Finding a crystal with a given mean nearest-neighbour distance among crystals of space group C2/m

The task is to find, among 12 crystals of space group C2/m, one with a mean nearest-neighbour distance of 2.68 Å, within 0.02 Å. Candidates are calculated one after another with PBE in the unnamed plane-wave code.

Each candidate is listed with its mean atomic mass, which is known beforehand.

```
candidate      mean atomic mass (u)
BaSrPd4Sb4                   113.77
TiAl6Mo                       38.21
Y2Sc3GaN6                     38.87
Ca4TaPS8                      44.91
Al5Ni3Cu2                     43.81
SrCa5                         48.00
Sc7AlN8                       28.36
HfNbN2                        74.85
Sc2Ge3Te3Se3                  84.32
BaSrPd4P4                     77.45
Mn2Fe2CoNiPt2                 91.17
BaSrPd4As4                    95.03
```

We can use a trend from earlier results for crystals of space group C2/m: those with a higher mean atomic mass mostly show a larger mean nearest-neighbour distance.

1. SrCa5 is the first candidate. Its result is 3.94 Å.
2. The result lies above the target, so we pick Sc7AlN8, whose mean atomic mass of 28.36 u is lower. Its result is 2.21 Å.
3. A linear estimate from the last two results places the target near a mean atomic mass of 33.70 u. The nearest remaining candidate is TiAl6Mo (38.21 u), which yields 2.69 Å.

With this result inside the tolerance, the search stops here, after three runs.